Finding a band gap match among films that contain tin

This search looks for a crystal among 10 films that contain tin whose band gap comes to 0.582 eV, to within 0.100 eV. Each is calculated in turn with LDA in CP2K.

For each candidate, mean nearest-neighbour distance is already known from earlier calculations:

```
candidate	crystal structure	film	mean nearest-neighbour distance (Å)
SnPbTeS(11-20)	R3m	4.3 Å	2.699
TiSnO4(010)	Cmmm	10.0 Å	1.943
In3Sn2(0001)	–	14 Å, Sn at the surface	3.181
GeSn2(110)	–	12 Å, Ge at the surface	2.833
ZrNiSn(110)	half-Heusler	10.7 Å	2.529
MgSnO3(0001)	R-3	9.4 Å	1.984
GeSnS2(010)	Cm	5.9 Å	2.404
TiSnS4(110)	Imma	5.0 Å	2.325
GeSnTeSe(11-20)	R3m	4.2 Å	2.646
MgGe3SnO8(100)	–	10 Å, Sn at the surface	1.889
```

The choice follows a trend seen before in films that contain tin. A larger mean nearest-neighbour distance there mostly means a smaller band gap. First candidate: ZrNiSn(110). Band gap: 0.000 eV. This lies below the target. A crystal with a smaller mean nearest-neighbour distance is tried next: TiSnS4(110), at 2.325 Å. The result is 0.635 eV. The result is close enough to 0.582 eV, so this crystal is the one. Search finished.